Finding the share of Se replaced by S that gives GaSe (R3m) a chosen lattice parameter a

Calculations with HSE06+D3(BJ), run in the unnamed code, can tell us at which share of Se replaced by S the lattice parameter a of GaSe (R3m) comes to 6.16 Å, within a tolerance of 0.01 Å. Only the following settings can be computed: 0, 25, 50, 75 and 100 %.

The search opens at 75 %, with a result of 6.23 Å.
The value is above the target, but from one run we cannot yet tell which way the setting should change. A second run at 100 % gives 6.16 Å.
This result is within the tolerance, which brings the search to an end.